Calculations with PBE+D3(BJ) in VASP 6.6.1 were used to find the number of layers at which the electron affinity of SnO (P4/nmm) came to 3.5 eV, to within 0.1 eV. Runs were available for 1, 2, 3 and 5 layers, and only for these.

The run at 3 layers came first and yielded 3.8 eV. Too high so far. The direction could not be told from one run, so a run at 5 layers was added, which gave 4.0 eV. Since the last change went in the wrong direction, the search turned to 1 layer. The result was 2.4 eV. At 2 layers, between 1 layer and 3 layers, where the target had been bracketed, the result was 3.5 eV. Since this met the target within the tolerance, the search was complete after four runs.